### Finding the pressure that gives ZnNiCu2 (P4/mmm) a chosen Fermi velocity

At which pressure does the Fermi velocity of ZnNiCu2 (P4/mmm) reach 6.57 ×10⁵ m/s within 0.02 ×10⁵ m/s? Determined by calculations with PBE in GPAW 26.7.0. Runs are possible only at 0, 4, 8 and 12 GPa.

Starting at 0 GPa, the result is 6.23 ×10⁵ m/s. With the value from the extreme setting too low, the search moves inward to 8 GPa, which gives 6.47 ×10⁵ m/s.

The last two runs, joined by a straight line, put the target near 11.3 GPa. At 12 GPa, the closest setting available: 6.58 ×10⁵ m/s. That matches 6.57 ×10⁵ m/s within tolerance, and the search stops here, after three runs.